Screening sulfur vacancies by defect formation energy

Among 11 sulfur vacancies, I looked for one with a defect formation energy of 1.62 eV, within 0.08 eV, calculating the defect formation energy with rev-vdW-DF2 in Quantum ESPRESSO for one candidate at a time. The table below lists the outward shift of the neighbours of each candidate, as known from earlier calculations.

```
candidate  crystal structure                                                                             defect  mean outward shift of neighbours (Å)
ZnIn2S4               P6_3mc                                S vacancy (next to 3 In and 1 Zn), cell of 41 atoms                                -0.047
MoS2                P6_3/mmc                                                        S vacancy, cell of 23 atoms                                -0.026
Hf2TeSeS2                 Pm                                          S vacancy (site 1 of 2), cell of 23 atoms                                 0.366
WMoS4                  P-6m2  S vacancy (next to 3 W), −1% biaxial strain in the (0001) plane, cell of 23 atoms                                -0.046
GeSb2S4                  R3m                                          S vacancy (site 4 of 4), cell of 27 atoms                                -0.107
Mo4Se3S5                P3m1                                          S vacancy (site 5 of 5), cell of 35 atoms                                 0.008
MoSnS4                 P-6m2                                         S vacancy (next to 3 Mo), cell of 23 atoms                                 0.028
Mo2TeSeS2               P3m1                                          S vacancy (site 4 of 4), cell of 35 atoms                                 0.037
NbW2MoS8                P3m1                                          S vacancy (site 7 of 8), cell of 35 atoms                                 0.014
Ta2PdS6                 C2/m                                          S vacancy (site 1 of 3), cell of 26 atoms                                 0.140
Mo2SeS3                P-6m2                                          S vacancy (site 2 of 3), cell of 35 atoms                                 0.001
```

For sulfur vacancies, earlier results indicate that the defect formation energy is mostly higher where the outward shift of the neighbours is larger. The choice of candidates followed this. For the S vacancy in Hf2TeSeS2, the first candidate, the result was 4.08 eV. This value is too high. A smaller outward shift of the neighbours was called for, so I chose the S vacancy in Mo2SeS3, at 0.001 Å, which gave 3.28 eV. As the value was too high, I moved to the S vacancy in ZnIn2S4, whose outward shift of the neighbours of -0.047 Å is smaller. It gave 1.79 eV. That is too high, so I took a crystal with a smaller outward shift of the neighbours next: the S vacancy in GeSb2S4, with an outward shift of the neighbours of -0.107 Å. It gave 1.64 eV. This is the crystal sought. The search took four runs in total.